A series of PBEsol calculations with FLEUR MaX-R8.1 was used to identify the strain along [0001] under uniaxial stress at which the band gap of Mo2TeSe3 (P3m1) comes to 0.58 eV, within 0.01 eV. These calculations were performed on structures relaxed earlier with PBE+D3(BJ). Calculations are available only at the following settings: -1.5, -0.75, 0, +0.75 and +1.5 %.

The first setting, 0 %, gives a value of 0.54 eV. This is too low, and since the direction of change is not yet known, a second run was made at -1.5 %. It gives 0.45 eV. The straight line through the last two points meets the target at roughly +0.67 %. We therefore ran +0.75 %, the nearest available setting, and obtained 0.59 eV. With the target of 0.58 eV reproduced within the tolerance, the search is complete.